Screening crystals of four elements for a target elastic constant C44

This search covers 12 crystals of four elements. The target is an elastic constant C44 of 86.0 GPa, within 8.0 GPa. PBEsol calculations in the unnamed code are run for one candidate at a time.

Earlier calculations provide one volume per atom per candidate. The table lists these values.

```
candidate	structure	volume per atom (Å³)
NbAlWC	P-6m2	13.7
TiTaAlMo	P4mm	16.1
Ba3In2O5F2	I4/mmm	16.5
LiIn2BiSe2	I-4m2	29.4
Li2CuPS4	I-4	18.2
Cs4ZrHfI12	R-3m	42.6
Y2ScGaN4	R3m	12.3
Hf2NbC2N	P3m1	11.6
InNiAuSn	P3m1	19.2
NbVBC	R3m	10.3
NaZn2AlTe4	I-42m	30.7
ScAlInN3	P-3m1	10.7
```

Earlier results indicate a rule for crystals of four elements. Those with a larger volume per atom mostly show a lower elastic constant C44. The search relies on this rule. Candidate one is NbAlWC. Its calculated elastic constant C44 is 155.2 GPa. This is too high. A crystal with a larger volume per atom is next: InNiAuSn, with 19.2 Å³. It gives 52.3 GPa. From a linear estimate through the last two points, the target lies at a volume per atom of about 17.4 Å³. Li2CuPS4, at 18.2 Å³, comes closest and returns 30.4 GPa. Contrary to expectation, Li2CuPS4 moved the result away from the target. The volume per atom is only a rough guide. A crystal with a smaller volume per atom is needed because the last value is too low. The choice falls on TiTaAlMo (volume per atom 16.1 Å³), which gives 85.2 GPa. This crystal fulfils the target of 86.0 GPa. The search is complete.